The mean nearest-neighbour distance of CuPt (C2) depends on the biaxial strain in the (100) plane. We look for the biaxial strain in the (100) plane at which it equals 2.562 Å, within 0.005 Å. All runs use PET-OMat-S in UPET. Runs are possible only at the settings -3.6, -2.4, -1.2 and 0 %.

Step 1: run at 0 %. The value is 2.654 Å. Physics helps here: stretching a crystal usually moves its atoms apart. The current value is too high. So we move to -1.2 %. Its result is 2.623 Å. A linear estimate from the last two runs gives about -3.6 %. The nearest setting we can use is -3.6 %. There the value is 2.561 Å. The result at -3.6 %, 2.561 Å, is close enough to 2.562 Å. We stop after three runs.